I want to find the biaxial strain in the (0001) plane at which CoCu (NiAs type) has a density of 9.356 g/cm³, to within 0.009 g/cm³. The runs use PBEsol in VASP. The calculations can be set up at 0, +0.5, +1 and +1.5 %, and at no other settings.

First run: at +1 %, the value is 9.232 g/cm³. So far the result is too low. It is known that stretching a crystal usually lowers its density. That points to 0 % as the next setting, and it gives 9.359 g/cm³. With this result inside the tolerance, the search is complete after two runs. By interpolation, the value would be exactly 9.356 g/cm³ near +0.024 %.